The task is to identify, from 17 films with (11-20) faces, a crystal whose surface energy equals 1.26 J/m² within 0.10 J/m². I proceed candidate by candidate, calculating the surface energy with PBEsol in VASP 6.6.1.

For each candidate I already have the mean nearest-neighbour distance from previous calculations, which the following table lists.

```
candidate          crystal structure    film  mean nearest-neighbour distance (Å)
InAgS2(11-20)                   P3m1   6.1 Å                               2.4246
MgZnCdO3(11-20)                 P3m1   8.3 Å                               1.9597
TiNb3CN3(11-20)                  R3m   6.2 Å                               2.0343
CaHfO2F2(11-20)                  R3m   5.5 Å                               2.0458
LiSbTe2(11-20)                 P-3m1   8.5 Å                               2.7945
K4HgP2(11-20)                   R-3m  14.0 Å                               2.8430
AlGaSbP(11-20)                  P3m1  16.4 Å                               2.4310
TiTaCN(11-20)                    R3m   9.2 Å                               2.0852
YCuO2(11-20)                    R-3m   7.0 Å                               1.8866
Al4CoRu(11-20)                  R-3m   4.0 Å                               2.3448
In3AsPN(11-20)                  P3m1   4.0 Å                               2.2931
AlGaCu2O4(11-20)               P-3m1   7.3 Å                               1.8419
InAgO2(11-20)                   R-3m   6.6 Å                               2.0578
ZnHg4Te5(11-20)                  R3m   4.5 Å                               2.6934
ZnHgSe2(11-20)                   R3m   4.1 Å                               2.4301
NbCuO3(11-20)                   R-3c   5.1 Å                               1.8620
Ga4InAs2P3(11-20)                R3m   7.9 Å                               2.3727
```

In earlier results for films with (11-20) faces, the mean nearest-neighbour distance and the surface energy have mostly moved in opposite directions, a larger mean nearest-neighbour distance going with a lower surface energy. I follow this trend in picking the next candidate.

For CaHfO2F2(11-20), the first candidate, I obtain 0.74 J/m².

The result is below the target. Moving to a smaller mean nearest-neighbour distance, I took NbCuO3(11-20), at 1.8620 Å, which gives 0.76 J/m².

Too low. The next choice is therefore AlGaCu2O4(11-20), with a smaller mean nearest-neighbour distance of 1.8419 Å. Its result is 1.26 J/m².

AlGaCu2O4(11-20) meets the target of 1.26 J/m² with 1.26 J/m², after three runs.